### Search among crystals of three elements for a wanted band gap

Calculations with WC in GPAW were run one candidate at a time to find which of 11 crystals of three elements had a band gap of 2.172 eV, within 0.100 eV. Before the search began, we collected the mean nearest-neighbour distance of each candidate from earlier calculations, as shown in the table.

```
candidate          mean nearest-neighbour distance (Å)
Zr2TiIn (P4/mmm)                                  3.01
YSc2N3 (Immm)                                     2.25
BeHgS2 (P6_3mc)                                   2.20
HfPbO3 (P4mm)                                     2.14
TaAlFe2 (Heusler)                                 2.54
LuTaO4 (I-4m2)                                    2.01
TiAlCu2 (P4mm)                                    2.54
NbMoGe4 (P4/mmm)                                  2.71
GaPO4 (I-4)                                       1.60
Si2GeN4 (Imma)                                    1.83
InAlN2 (P3m1)                                     1.95
```

We used a trend seen in earlier results for crystals of three elements: a larger mean nearest-neighbour distance mostly went with a smaller band gap.

1. The search began with NbMoGe4. Its band gap was calculated as 0.000 eV.
2. With the result too low, we chose HfPbO3, whose mean nearest-neighbour distance of 2.14 Å was smaller. Its calculation gave 2.124 eV.

This was the crystal we had been looking for, and the search ended there.